Screening crystals that contain nickel by elastic constant C44

Among 11 crystals that contain nickel, we look for an elastic constant C44 of 66.4 GPa, within 4.0 GPa. Calculations with MACE-MPA-0 in MACE test the candidates one after another. Earlier calculations give the volume per atom of each candidate. The table lists them.

```
candidate	volume per atom (Å³)
FeNi (P4/mmm)	11.38
ZrNiGe2 (P4/nmm)	16.38
NiRu2 (P-62m)	12.99
Co2Ni2IrSi10 (R3m)	13.64
Sc2Ni3S2 (R-3m)	15.11
FeCoNi2 (Heusler)	11.41
Co2NiSi2 (P3m1)	11.95
Fe8Co7Ni (P4/mmm)	11.68
ScNiPtSi2 (I4mm)	15.23
CoNiSn4 (P4/nmm)	20.20
Ni6PtSn (P4/mmm)	12.56
```

For crystals that contain nickel, earlier results help. When the volume per atom is larger, the elastic constant C44 is mostly lower. The choice follows this trend. Candidate one is Sc2Ni3S2. Its calculated elastic constant C44 is 47.9 GPa. That is too low. So a crystal with a smaller volume per atom comes next: Co2Ni2IrSi10, whose volume per atom is 13.64 Å³. It gives 53.0 GPa. Too low. We move to a smaller volume per atom and pick NiRu2 (12.99 Å³). The result is 116.4 GPa. Summary of the search: three runs in total, and no crystal found. Judging by the results and the guiding rule, the wanted volume per atom lies between 12.99 Å³ and 13.64 Å³. No untried candidate has a value in this interval. Nearest was Co2Ni2IrSi10, with 53.0 GPa.